## Finding the biaxial strain in the (0001) plane that gives CsLi3S2 (P-3m1) its desired mean nearest-neighbour distance

The aim here is to find the biaxial strain in the (0001) plane at which CsLi3S2 (P-3m1) attains a mean nearest-neighbour distance of 2.5153 Å, to within 0.0010 Å. The answer comes from calculations with PBE, run in Quantum ESPRESSO 7.5. Within this study, a crystal can be computed at -2, -1, 0, +1 and +2 % only.

The first run, at 0 %, gives 2.5094 Å.

It is well established that stretching a crystal usually moves its atoms apart. As the current result was too low, the setting +1 % was the sensible next choice, and it returned 2.5146 Å.

That is close enough to the target of 2.5153 Å, so the search stops after two runs.